This search asks at which biaxial strain in the (001) plane Hf2Ni3Si4 (Cmce) reaches a volume per atom of 13.856 Å³, within 0.030 Å³. MACE with MACE-MPA-0 supplies the values. The available runs use 0, +1, +2 and +3 %, and nothing lies in between.

At 0 %, the first calculation yields 13.510 Å³. At this point the value is too low. The next run uses +2 %, because stretching a crystal usually gives it more volume, and it gives 13.875 Å³. This lies within the tolerance, so the search stops after two runs. Between the runs, the value would equal 13.856 Å³ exactly at about +1.90 %.